Using VASP 6.6.1 with PBEsol, we search for the pressure at which the lattice parameter a of CaWO3 (cubic perovskite) comes to 3.9358 Å within 0.0020 Å. The choice is restricted to the settings 0, 2, 4 and 6 GPa, since runs are possible at these values only.

The search begins at 4 GPa, with a result of 3.9122 Å. It is well established that pressure usually shortens the lattice parameters. With the current value too low, the sensible next choice is 2 GPa, and it yields 3.9236 Å. A straight line through the last two runs reaches the target at about -0.1 GPa. The nearest available setting is 0 GPa, which gives 3.9356 Å. Since this lies within the tolerance, no further runs are needed.